### Thickness of a film with (100) faces needed for a given electron affinity in SiO2 (rutile)

Runs with HSE06@PBE in GPAW 26.7.0 are used to find the thickness of a film with (100) faces at which SiO2 (rutile) reaches an electron affinity of 3.48 eV. A deviation of up to 0.01 eV is accepted. The geometries used here were relaxed with PBEsol first. Runs are possible only at 6.3, 8.4, 10.5 and 12.6 Å.

We start at 8.4 Å. The result is 3.38 eV.

The value is below the target. The direction is not yet known, so a second run follows at 10.5 Å. It gives 3.32 eV.

The last change made things worse. We switch to the other side and try 6.3 Å. There the value is 3.48 eV.

This is within the tolerance of the target, 3.48 eV. The search ends here, after three runs.